Target: in-plane stress of ZnTe (P6_422) equal to 2.27 GPa within 0.20 GPa, varying biaxial strain in the (11-20) plane. Method HSE06, code unnamed. Only -2.4, -1.2, +1.2 and +2.4 % can be run, and nothing in between.

A first run at +1.2 % yields 1.19 GPa.

Current result: too low. More stretching needs more tensile stress, so the correction points one way, and +2.4 % is the next run. It gives 2.31 GPa.

That is close enough to 2.27 GPa to be within the tolerance, so no further runs are needed.

Interpolated between the runs, 2.27 GPa exactly corresponds to about +2.36 %.